Finding a crystal with a wanted maximum zone-centre phonon frequency without LO shift among crystals of three elements

Among 9 crystals of three elements, one with a maximum zone-centre phonon frequency without LO shift of 401.88 cm⁻¹, within 10.00 cm⁻¹, is sought. Candidates are calculated one at a time with revPBE+D3 in SIESTA 5.4.2. The table gives the mean atomic mass, already known, for every candidate.

```
candidate	structure	mean atomic mass (u)
InCuSe2	I-42d	84.08
Hg3SeS2	Imm2	124.14
Zn2CdTe3	C222_1	104.33
Sr2CaO3	P-3m1	43.89
GaIn2Sb3	I-4m2	110.77
MgZnO2	Pmn2_1	30.42
Zn2SeS	P-4m2	60.45
Ga2TeSe	R3m	86.50
MgAgP	Pnma	54.38
```

For crystals of three elements, earlier results show that the maximum zone-centre phonon frequency without LO shift is mostly lower when the mean atomic mass is higher, so the next candidate is chosen with that in mind. The first calculation, for MgZnO2, gives 534.00 cm⁻¹. The result is too high. Next is Zn2SeS, whose mean atomic mass is higher at 60.45 u, and it gives 313.76 cm⁻¹. A linear estimate puts the target near a mean atomic mass of 48.43 u, so Sr2CaO3, the nearest remaining at 43.89 u, comes next. The result is 470.60 cm⁻¹. By a straight line through the last two results, the target lies at a mean atomic mass of roughly 51.15 u. Next is MgAgP (54.38 u), with a result of 328.92 cm⁻¹. After four runs, the search ends without a match. The results and the search rule point to a mean atomic mass between 43.89 u and 54.38 u, and none of the remaining untried candidates lies in that range. The closest was Sr2CaO3, with 470.60 cm⁻¹.